# Screening of crystals of four elements for a target effective electron mass

Among 10 crystals of four elements, the one with an effective electron mass of 0.204 mₑ, within 0.020 mₑ, is sought. The effective electron mass is calculated for one candidate at a time with PBE in GPAW 26.7.0. Structural relaxation was carried out with PBEsol before the calculations reported here.

For each candidate, the minimum direct gap has been obtained in earlier calculations. These values are collected in the table below.

| candidate | structure | minimum direct gap (eV) |
|---|---|---|
| Ga6SbAs2P3 | Cm | 0.361 |
| HfGeSn2O8 | Pm | 2.213 |
| Mg2SiGeN4 | P2_1 | 3.674 |
| Ba2HfTiO6 | Fm-3m | 2.476 |
| LuYSc2O6 | P4/mmm | 2.531 |
| YAlGa2N4 | Pm | 1.890 |
| AlGaCu2Se4 | I-4 | 0.546 |
| SrTi2PbO6 | Fm-3m | 2.005 |
| AlCd2AgS4 | Pmn2_1 | 1.498 |
| SiGeSn2O8 | P2/m | 1.510 |

Earlier results for crystals of four elements show that those with a larger minimum direct gap mostly have a larger effective electron mass. This was used to guide the choice of candidates. A first calculation is performed for Ba2HfTiO6 and yields an effective electron mass of 0.637 mₑ. With the result above the target, AlGaCu2Se4 is selected next for its smaller minimum direct gap of 0.546 eV. This yields 0.079 mₑ. This result is too low, so a crystal with a larger minimum direct gap is taken next: AlCd2AgS4, with a minimum direct gap of 1.498 eV. It gives 0.176 mₑ. A straight line through the last two results places the target at a minimum direct gap of about 1.773 eV. Of the remaining candidates, YAlGa2N4 (1.890 eV) comes closest and gives 0.192 mₑ. This crystal is thus the one sought, and no further candidates were calculated. In total, four runs were made.